At which biaxial strain in its plane does the band gap of Ge2Sn2P2IBr (single layer) come to 0.880 eV, within 0.010 eV? Calculations with PBE, run in Quantum ESPRESSO, are used to answer this. Structures were relaxed beforehand with PBEsol, not with the method used here. Runs are restricted to the settings -1.5, -0.75, 0 and +1.5 %.

A first run at 0 % gives 0.955 eV. The value is too high, and the direction to go is not yet clear. A second run at +1.5 % gives 1.031 eV.

A straight line through the two latest results meets the target at about -1.48 %. The setting -1.5 % is taken as nearest and gives 0.802 eV. A straight line through the last two runs reaches the target at about -0.48 %. The nearest available setting, -0.75 %, gives 0.886 eV. This result lies within the tolerance, so no further runs are needed. Total: four runs.